I wanted to know at which share of Ca replaced by Sr the density of Ca3SbN (Pm-3m) would come to 3.8 g/cm³, within 0.1 g/cm³. This was worked out with PBEsol calculations in VASP. The only settings at which runs could be carried out were 0, 33.3, 66.7 and 100 %.

A first run was made at 100 %. It gave 4.9 g/cm³. The value from the first run was too high, and that run had been made at one end of the range of settings. This left only settings on one side, and of these 66.7 % was run next, giving 4.6 g/cm³. The last step had not gone far enough, although the direction was correct. The next run, at 33.3 %, gave 4.2 g/cm³. Since the last step moved toward the target without reaching it, the next run was made further on, at 0 %, and gave 3.8 g/cm³. As this was close enough to 3.8 g/cm³, the search was finished.